## Tuning the shear modulus of ScN (rock salt) through the share of Sc replaced by Al

For ScN (rock salt), the share of Sc replaced by Al is varied until the shear modulus reaches 178 GPa within 3 GPa, with each run calculated by PBEsol in VASP 6.6.1. At settings other than 0, 25, 50, 75 and 100 %, no runs could be done.

We start at 0 %, which gives 167 GPa.

With the first run at the limit of the range and its value too low, only the settings on the far side were left to try. 50 % came next and gave 178 GPa.

The difference from the target is within the tolerance, and the search was complete after two runs.